Out of 9 crystals of space group I-4m2, one with a band gap of 3.305 eV is wanted, within 0.200 eV. The band gap of each candidate is calculated separately, with PBEsol in FLEUR MaX-R8.1. Structural relaxation was done in advance with LDA, and these calculations start from the relaxed structures.

The following table gives the mean atomic mass of every candidate. These values are known beforehand.

| candidate | mean atomic mass (u) |
|---|---|
| ScTaO4 | 48 |
| Sc2SeS2 | 47 |
| SiSn | 73 |
| GeSb2Se4 | 90 |
| ZrHfO4 | 56 |
| HfSiO4 | 45 |
| Sc2Te2Se | 85 |
| LuTaO4 | 70 |
| SiGe | 50 |

In earlier results for crystals of space group I-4m2, the mean atomic mass and the band gap mostly move in opposite directions, so that a higher mean atomic mass tends to mean a smaller band gap. The candidates are picked with this in mind.

Starting with SiGe, the calculated band gap is 0.000 eV.

This is too low, so the next candidate has a lower mean atomic mass: HfSiO4, whose mean atomic mass is 45 u. It gives 4.089 eV.

A linear estimate from the last two results places the target near a mean atomic mass of 46 u. The closest remaining candidate is Sc2SeS2 (47 u), which gives 0.324 eV.

The search stops here. Based on the results collected and the rule used for the search, the crystal we are looking for should have a mean atomic mass between 45 u and 47 u, but no candidate that has not yet been tried lies in that interval. The nearest value found was 4.089 eV, for HfSiO4.